The target is a minimum direct gap of 2.2 eV, with a tolerance of 0.1 eV, and the candidates are 13 crystals of four elements. Their minimum direct gap is calculated one by one with PBE in the unnamed code. The following table collects the mean nearest-neighbour distance of every candidate, taken from earlier calculations.

```
candidate   structure  mean nearest-neighbour distance (Å)
LaLuY2O6         P3m1                                2.311
YSc2Al2N5         R3m                                2.189
ScAlGa2O6          R3                                1.937
ZnCdGe2O4          Cm                                1.972
Sr2ZrPbO6        P4mm                                2.201
CsAgAuCl3        Ama2                                2.662
Sn4PbTe4Se       I4mm                                3.041
Na3LiFe4O8         P1                                1.952
GaInAsP           R3m                                2.461
Zr2HfSiO8        Cmmm                                1.939
K2Li2AsBr         R3m                                2.906
CsCuAuBr3        Ama2                                2.691
Si2GeSnO8        Cmmm                                1.840
```

Earlier results for crystals of four elements indicate that a larger mean nearest-neighbour distance mostly goes together with a smaller minimum direct gap. The choice of candidates was based on this. The search begins with Sn4PbTe4Se, for which the calculation gives 0.2 eV. With the result too low, GaInAsP is chosen next for its smaller mean nearest-neighbour distance of 2.461 Å. It gives 0.2 eV. The value falls short of the target, and the search therefore moves to a smaller mean nearest-neighbour distance. For Si2GeSnO8, with a mean nearest-neighbour distance of 1.840 Å, the result is 2.2 eV. With this result the search is complete: this crystal is the one that was looked for, and it took three runs to find it.